To find the biaxial strain in the (0001) plane at which ScGaN2 (P3m1) has a band gap of 1.704 eV (within 0.040 eV), I did a series of PBEsol runs with Quantum ESPRESSO. The calculations can only be run at -2, -1, 0, +1 and +2 %.

Starting at 0 %, I obtained 2.170 eV. That is above the target. To see which way the value moves, a second run was needed, and at +2 % it gave 1.714 eV. That falls within the tolerance, so no further runs were needed.